# Exercise: the pressure that gives MgO (rock salt) a chosen band gap

Find the pressure at which MgO (rock salt) has a band gap of 6.213 eV, within 0.030 eV. The runs use r2SCAN in VASP 6.6.1. Only the settings 0, 3, 6 and 9 GPa can be used for runs.

The first run, at 0 GPa, gives 5.729 eV. The first run, at an end of the range, falls short, so the remaining candidates all lie on one side of it. The next, 6 GPa, yields 6.070 eV. Drawing a straight line through the last two points puts the target near 8.5 GPa. We run the nearest setting, 9 GPa, and get 6.232 eV. This is within the tolerance, and the search stops here, after three runs.